We search 8 crystals that contain hydrogen for a shear modulus of 27.8 GPa within 0.8 GPa, running PBE+D3(BJ) in the unnamed plane-wave code on one candidate after another. Earlier calculations give the mean nearest-neighbour distance of each candidate, as listed below.

| candidate | structure | mean nearest-neighbour distance (Å) |
|---|---|---|
| Sc2H3Br3 | R32 | 2.2180 |
| MgCdH4O4 | C2/m | 1.2157 |
| MgH2O2 | P-3m1 | 1.1951 |
| ZnH2O2 | P-3m1 | 1.2034 |
| MgZnH4O4 | C2/m | 1.1974 |
| Li3AgAuH5 | Imm2 | 1.8263 |
| LiHO | R3m | 1.2988 |
| LiHO | P4/nmm | 1.2936 |

The choice draws on earlier results for crystals that contain hydrogen: where the mean nearest-neighbour distance is larger, the shear modulus is mostly lower.

Starting with Li3AgAuH5, we obtain 17.2 GPa. The result falls short of the target. We move to a smaller mean nearest-neighbour distance and take LiHO (R3m) (1.2988 Å), which yields 27.4 GPa. That value meets the target, which identifies this crystal and ends the search.